The question now is which of 8 crystals that contain nitrogen has an effective electron mass of 1.06 mₑ, to within 0.03 mₑ. I calculate the effective electron mass with PBEsol in CP2K, one candidate at a time.

Earlier calculations give me the minimum direct gap for each candidate, as follows.

```
candidate,structure,minimum direct gap (eV)
ScInN2,P3m1,1.403
ZrSi5N8,Pm,2.665
KN3,R-3m,4.518
Ga2B3PN4,Imm2,0.900
HfSn2N4,Pm,0.828
ScInN2,R3m,1.310
AlGa4InN6,Cm,1.483
YScN2,R3m,2.165
```

Among crystals that contain nitrogen, a larger minimum direct gap has mostly gone with a larger effective electron mass in earlier results, so I let that steer the search.

For ScInN2 (R3m), the first candidate, I find 0.20 mₑ.

Too low, then. I move to KN3, whose minimum direct gap is larger at 4.518 eV, and get 1.08 mₑ.

This is close enough to the target of 1.06 mₑ, so I stop here with this crystal after two runs.